Finding the biaxial strain in the (001) plane that gives HfTiO4 (I-4m2) the density we want

You wanted to know at which biaxial strain in the (001) plane HfTiO4 (I-4m2) has a density of 6.253 g/cm³, to within 0.006 g/cm³. I ran MACE-MPA-0 in MACE at several settings to find out. Only -2.4, -1.6, -0.8 and 0 % are available as settings for these runs.

First I tried -0.8 % and got 6.215 g/cm³. With the current value too low, and given that stretching a crystal usually lowers its density, the sensible next step was -2.4 %. It produced 6.286 g/cm³. The last two runs, joined by a straight line, point to roughly -1.66 %. I used -1.6 %, the closest available, and it gave 6.251 g/cm³. Since that falls inside the tolerance, no further runs were needed. In total it took three runs.